### The film height of BiSbTeSe2 (single layer) as a function of biaxial strain in its plane

The question here concerns BiSbTeSe2 (single layer): for what biaxial strain in its plane is its film height equal to 7.306 Å, within 0.020 Å? I address it with PET-OMat-S, as implemented in UPET 0.3.1. Calculations are available only at the following settings: -2, -1, 0, +1 and +2 %.

I started the search at 0 %, where the value comes out as 7.125 Å. As the value is too low and its dependence on the setting is not yet known, I made a second run at +2 %. It gives 6.956 Å. A linear estimate from the last two results places the target near -2.1 %. I therefore ran at -2 %, the closest setting available, which gives 7.305 Å. That is close enough to 7.306 Å, and the search is complete.

For reference, I collect every run from this section in the following table, in the order in which they were carried out.

| strain (%) | height (Å) |
|---|---|
| 0 | 7.125 |
| 2 | 6.956 |
| -2 | 7.305 |